### A search for a wanted substitution energy among point defects in crystals that contain germanium

This search covers 8 point defects in crystals that contain germanium. The target substitution energy is 1.9 eV, with a tolerance of 0.1 eV. One candidate at a time is calculated with MACE-MPA-0, using MACE.

The change in volume per atom of every candidate is known from earlier calculations. It is shown below.

| candidate | crystal structure | defect | change in volume (%) |
|---|---|---|---|
| SiGe2SnO8 | Cmm2 | Bi-doped, cell of 24 atoms | 7.6 |
| Ge3Sn3N8 | P-6 | Sb-doped, cell of 28 atoms | -0.4 |
| TaSi3Ge2C2 | Cm | Sb-doped, cell of 24 atoms | 3.5 |
| ZnGeAs2 | I-42d | Pb-doped, cell of 40 atoms | 1.7 |
| SiGeO4 | P-42_1m | Sb-doped, cell of 24 atoms | 5.2 |
| Nb3Ge | Pm-3n | Zr-doped, cell of 32 atoms | 0.9 |
| Si2GeO6 | C2 | Bi-doped, cell of 36 atoms | 4.7 |
| ZnGeO3 | R3c | Al-doped, cell of 40 atoms | -0.1 |

For point defects in crystals that contain germanium, earlier results link change in volume per atom and substitution energy. When the change in volume per atom is larger, the substitution energy is mostly higher as well. This guides the search.

The search begins with Bi-doped Si2GeO6, which gives 3.2 eV. This is above the target. A smaller change in volume per atom should help. Sb-doped TaSi3Ge2C2 has a change in volume per atom of 3.5 %, and its result is 1.9 eV. This value is close enough to 1.9 eV. The search is complete after two runs.